Find, among 10 crystals of space group P3m1, one with a transverse speed of sound of 3.39 km/s within 0.08 km/s. Each candidate is calculated in turn with PET-MAD-S 1.6 in UPET 0.3.1.

From earlier calculations, the candidates have the following values of volume per atom.

| candidate | volume per atom (Å³) |
|---|---|
| MgCu7Se2S6 | 18.52 |
| Nb4P3C | 14.88 |
| YAl2InN4 | 13.53 |
| InBP2 | 18.14 |
| CdSiSb2 | 31.10 |
| ZrCdN2 | 13.86 |
| HfTiCN | 10.96 |
| BaZn2TeC | 22.18 |
| InCuSeS | 23.01 |
| Si11Ge | 20.40 |

Guide: in earlier results for crystals of space group P3m1, the transverse speed of sound is mostly lower where the volume per atom is larger.

The search begins with BaZn2TeC, giving 2.13 km/s. This is too low, so a crystal with a smaller volume per atom comes next: Nb4P3C, with a volume per atom of 14.88 Å³. It gives 3.75 km/s. A straight line through the last two results puts the target at a volume per atom of about 16.50 Å³. Of the crystals left, InBP2 comes nearest (18.14 Å³), and it gives 3.36 km/s. Its value matches 3.39 km/s within the tolerance, so this is the crystal looked for.